Search of crystals that contain zirconium for a target minimum direct gap

Among 8 crystals that contain zirconium, one with a minimum direct gap of 5.13 eV, within 0.06 eV, is sought. Calculations use HSE06 in the unnamed plane-wave code, one candidate per run.

The candidates and their known mean atomic mass values are as follows.

| candidate | structure | mean atomic mass (u) |
|---|---|---|
| CaZrAl2O6 | R32 | 28 |
| ZrAl2PbO6 | R32 | 45 |
| SrZrAl2O6 | R32 | 33 |
| ZrSnPb2O6 | Pmm2 | 72 |
| SrSc2ZrO6 | P4/mmm | 36 |
| Li2ZrF6 | P-31m | 24 |
| ZrO2 | fluorite | 41 |
| BaZrAl2O6 | R32 | 38 |

Among crystals that contain zirconium, mean atomic mass and minimum direct gap mostly move in opposite directions in earlier results: a higher mean atomic mass goes with a smaller minimum direct gap. The search uses this.

1. The first candidate is SrSc2ZrO6, with a minimum direct gap of 2.74 eV.
2. To raise the value, a crystal with a lower mean atomic mass is taken: CaZrAl2O6, at 28 u. Its result is 5.34 eV.
3. From a straight line through the two latest results, the target corresponds to a mean atomic mass of about 29 u. The next candidate is SrZrAl2O6, at 33 u, with a result of 5.16 eV.

This crystal meets the target of 5.13 eV within tolerance. The search ends after three runs.